Which of the crystals of two elements has the wanted maximum zone-centre phonon frequency without LO shift

The task was to find a crystal with a maximum zone-centre phonon frequency without LO shift of 298 cm⁻¹, within 10 cm⁻¹, among 10 crystals of two elements. Calculations used LDA in Quantum ESPRESSO, one crystal after another.

Earlier calculations gave the bulk modulus of each candidate. The table lists them.

\begin{tabular}{lrr}
\hline
candidate & structure & bulk modulus (GPa) \\
\hline
InN & zinc blende & 148.65 \\
Na2Se & antifluorite & 28.80 \\
AlSb & wurtzite & 56.44 \\
CaO & rock salt & 129.07 \\
ScN & P6\_3/mmc & 178.33 \\
Al2Ru & Fddd & 188.96 \\
K2Se & antifluorite & 20.74 \\
ZnS & zinc blende & 87.51 \\
AlSb & zinc blende & 56.81 \\
ScAu & CsCl type & 127.74 \\
\hline
\end{tabular}

The choice followed earlier results for crystals of two elements. In these, the maximum zone-centre phonon frequency without LO shift was mostly higher where the bulk modulus was higher.

First came ScN. Its maximum zone-centre phonon frequency without LO shift was 519 cm⁻¹. Above the target. A crystal with a lower bulk modulus was needed. We took ZnS (87.51 GPa), which gave 293 cm⁻¹. ZnS met the target with 293 cm⁻¹. We stopped after two runs.